# Matching the density of Ti2N (rutile) to a target by changing the biaxial strain in the (001) plane

This section finds the biaxial strain in the (001) plane that gives Ti2N (rutile) a density of 5.05 g/cm³. The tolerance is 0.01 g/cm³. PBE calculations in GPAW 26.7.0 are used. The choice of setting is limited to -2.4, -1.6, -0.8 and 0 %.

First run: -1.6 %, giving 5.00 g/cm³. The last result is too low, and stretching a crystal usually lowers its density. The next setting is -2.4 %. It yields 5.06 g/cm³. This value is within the tolerance of the target. The search took two runs in total.